### Search over pressure for a target volume per atom in TiH2 (fluorite)

For TiH2 (fluorite), the pressure was sought at which the volume per atom equalled 6.94 Å³ to within 0.01 Å³. All runs used r2SCAN in VASP 6.6.1. Runs were possible only at 0, 1.5, 3, 4.5 and 6 GPa.

At 0 GPa, the initial run yielded 7.14 Å³.
The last result was too high. The next setting, 3 GPa, was chosen on the side indicated by the fact that pressure lowers the volume per atom. It gave 7.01 Å³.
The last two runs, joined by a straight line, indicated about 4.6 GPa. At 4.5 GPa, the closest available, the result was 6.94 Å³.
That value lay within the tolerance, and the search was closed.